At which biaxial strain in the (100) plane does the density of TaPb2BiO6 (Amm2) reach 8.65 g/cm³, within 0.04 g/cm³? Calculations with PBEsol in VASP 6.6.1 answer this. The calculations are limited to -3, -1.5, 0, +1.5 and +3 %.

Starting at 0 %, we obtain 8.98 g/cm³.
The value so far is too high. Since stretching a crystal usually lowers its density, the next setting is +3 %, which gives 8.63 g/cm³.
The target, 8.65 g/cm³, is met within tolerance, and the search ends.
Between the runs, an interpolation puts exactly 8.65 g/cm³ near +2.83 %.